Setting the volume per atom of ZnAlGaO4 (Imma) through the biaxial strain in the (100) plane

Target: a volume per atom of 10.52 Å³ for ZnAlGaO4 (Imma), within 0.03 Å³. The setting varied is biaxial strain in the (100) plane, and each run is carried out with r2SCAN in VASP 6.6.1. Calculations can be carried out only at 0, +1.5, +3 and +4.5 %, so any answer is restricted to these settings.

We start at 0 %, which gives 9.91 Å³. Because stretching a crystal usually gives it more volume and the current value is too low, the workflow selects +3 % as the next setting. It returns 10.32 Å³. The last two runs, joined by a straight line, point to about +4.5 %. Running at the nearest available setting, +4.5 %, gives 10.54 Å³. The result is close enough to 10.52 Å³, and the search stops here after three runs.

For reference, the runs are tabulated below in the sequence in which they were made.

| strain (%) | volume per atom (Å³) |
|---|---|
| 0 | 9.91 |
| 3 | 10.32 |
| 4.5 | 10.54 |